Among 14 crystals of space group Cm, we seek one with an effective electron mass of 0.260 mₑ (within 0.010 mₑ). Candidates are calculated singly, with mBJ in VASP, until one meets this. Before these calculations, the structures were relaxed with PBEsol.

For each candidate, the band gap is already known from previous calculations. These values are collected below.

| candidate | band gap (eV) |
|---|---|
| AlIn2Sb3 | 0.9 |
| Al3Ga2InN6 | 3.6 |
| Al7InN8 | 3.5 |
| AlIn2N3 | 1.6 |
| Mg3In2GeO8 | 3.8 |
| Zn3HgS4 | 2.5 |
| YSc5GaN7 | 1.3 |
| Sc2Zn2AlInO8 | 3.6 |
| ScIn5N6 | 1.5 |
| InPN2O | 3.5 |
| Cd4TeS3 | 1.7 |
| Mg2Al3GaO8 | 5.5 |
| GaIn3Sb3As | 0.4 |
| MgZnGe2O6 | 3.5 |

For crystals of space group Cm, previous results indicate that the effective electron mass is mostly larger where the band gap is larger. The search makes use of this when choosing the next crystal.

Starting with GaIn3Sb3As, we obtain an effective electron mass of 0.033 mₑ. That is too low, so the next candidate is a crystal with a larger band gap: Zn3HgS4, whose band gap is 2.5 eV. It gives 0.262 mₑ. That matches the target, 0.260 mₑ, and the search ends here.